Screening crystals with the wurtzite structure for a set value of minimum direct gap

Using mBJ in VASP, we calculate the minimum direct gap of 12 crystals with the wurtzite structure one by one until one reaches 1.824 eV within 0.200 eV. Structures come from an earlier relaxation with PBE.

The candidates and their known mean atomic masses are listed below.

```json
[
  {"candidate": "GaN", "mean atomic mass (u)": 41.9},
  {"candidate": "MgO", "mean atomic mass (u)": 20.2},
  {"candidate": "PbS", "mean atomic mass (u)": 119.6},
  {"candidate": "InSb", "mean atomic mass (u)": 118.3},
  {"candidate": "CdS", "mean atomic mass (u)": 72.2},
  {"candidate": "SiGe", "mean atomic mass (u)": 50.4},
  {"candidate": "ZnSe", "mean atomic mass (u)": 72.2},
  {"candidate": "AlP", "mean atomic mass (u)": 29.0},
  {"candidate": "AlN", "mean atomic mass (u)": 20.5},
  {"candidate": "ZnS", "mean atomic mass (u)": 48.7},
  {"candidate": "CuCl", "mean atomic mass (u)": 49.5},
  {"candidate": "AlAs", "mean atomic mass (u)": 51.0}
]
```

Earlier results show that for crystals with the wurtzite structure the mean atomic mass and the minimum direct gap mostly move in opposite directions: a higher mean atomic mass, a smaller minimum direct gap. The choice follows this rule. We start with SiGe. Its minimum direct gap comes out as 1.013 eV. Below target. The next candidate, AlP, has a lower mean atomic mass of 29.0 u and gives 3.129 eV. A linear estimate from the last two results places the target near a mean atomic mass of 42.2 u. The closest remaining candidate is GaN, at 41.9 u, which gives 2.894 eV. Since the value is too high, we pick CuCl, whose mean atomic mass is higher at 49.5 u. The result is 1.709 eV. The target of 1.824 eV is met, and the search ends with this crystal.